# Search among crystals of three elements for a target Debye temperature

The target is a Debye temperature of 261.1 K, within 10.0 K. The candidates are 13 crystals of three elements. Each run uses PBEsol in GPAW 26.7.0 on one candidate.

The table shows the mean nearest-neighbour distance for each candidate. These values were obtained in earlier calculations.

| candidate | structure | mean nearest-neighbour distance (Å) |
|---|---|---|
| NbAg3S4 | P-43m | 2.3971 |
| NaLi5Sb2 | P3m1 | 2.7626 |
| CsAlS2 | C2/c | 2.6002 |
| HgCdTe2 | P4/mmm | 2.9889 |
| NaIrS2 | P-3m1 | 2.5085 |
| TaNbC | P-3m1 | 2.1786 |
| InSbTe2 | R-3m | 3.1062 |
| Mg3ZnS4 | Pm-3m | 2.5714 |
| Al2InP3 | Imm2 | 2.3910 |
| Mg4SeO3 | Pm-3m | 2.3254 |
| Sc4As3P | Pm-3m | 2.6869 |
| TaNbRu2 | P4/mmm | 2.6989 |
| Ba3SeO2 | P-3m1 | 2.8750 |

Within crystals of three elements, the Debye temperature is mostly lower where the mean nearest-neighbour distance is larger. This rule from earlier results directs the search.

Candidate 1 is Sc4As3P, with a Debye temperature of 438.9 K. This is above the target. The next crystal is HgCdTe2, whose mean nearest-neighbour distance of 2.9889 Å is larger. It gives 179.4 K. A linear estimate gives about 2.8938 Å for the mean nearest-neighbour distance. Among the remaining crystals, Ba3SeO2 at 2.8750 Å is nearest. It gives 256.1 K. The result matches the target of 261.1 K within the tolerance. The search ends with this crystal.